Target: a minimum direct gap of 1.2 eV within 0.1 eV, among 13 crystals of space group R3m. Each candidate is calculated in turn with optB88-vdW in SIESTA 5.4.2.

For each candidate, the mean nearest-neighbour distance from earlier calculations is as follows.

| candidate | mean nearest-neighbour distance (Å) |
|---|---|
| Al5As3P2 | 2.43 |
| B7Sb3P4 | 2.06 |
| LiLaH2F2 | 2.09 |
| GaSe | 2.50 |
| GeSiC2 | 1.93 |
| CdZnS2 | 2.42 |
| MgCdTe2 | 2.83 |
| AlBP2 | 2.11 |
| LiYH2F2 | 2.22 |
| GeSb2S4 | 2.71 |
| ZnCdSe2 | 2.55 |
| LiLuH2F2 | 2.18 |
| ZnCdSeS | 2.49 |

Among crystals of space group R3m, those with a larger mean nearest-neighbour distance have mostly had a smaller minimum direct gap in earlier results, and the choice of candidates follows this. Starting with ZnCdSe2 gives 0.6 eV. Too low. Next is CdZnS2, whose mean nearest-neighbour distance is smaller at 2.42 Å, giving 1.3 eV. The result is within the tolerance, and this crystal is the one sought.